Task: tune the biaxial strain in the (001) plane until SiCN2 (Pmn2_1) has a density of 3.085 g/cm³, within 0.005 g/cm³. All runs are optB88-vdW in CP2K. The available settings are limited to 0, +1, +2 and +3 %, and the answer must be sought among these.

First run at 0 %: 3.119 g/cm³. With the value too high and knowing that stretching a crystal usually lowers its density, we step over to +2 %. That run gives 3.046 g/cm³. A straight line through the last two runs hits the target at about +0.9 %. The nearest available setting is +1 %, which gives 3.082 g/cm³. This falls within the tolerance of the target, and the search ends after three runs.